H5C5N3O (P-1): dependence of the band gap on pressure

Calculations with LDA in GPAW 26.7.0 were used to find the pressure that brings the band gap of H5C5N3O (P-1) to 1.462 eV within 0.030 eV. Structural relaxation was carried out beforehand with r2SCAN+D3(BJ). Within this data set, the setting takes the values 0, 2, 4, 6 and 8 GPa only.

At 0 GPa, the first calculation yields 2.026 eV. A value that is too high at the very end of the range leaves only the settings on one side to be tried, and the search accordingly moved to 4 GPa, where the result was 1.671 eV. A straight line through the last two runs reaches the target at about 6.4 GPa. The nearest available setting is 6 GPa, which gives 1.552 eV. From a straight line through the previous two runs, the target is expected at about 7.5 GPa. The next run was therefore made at 8 GPa and gives 1.454 eV. This meets the target within the tolerance, so the search terminates.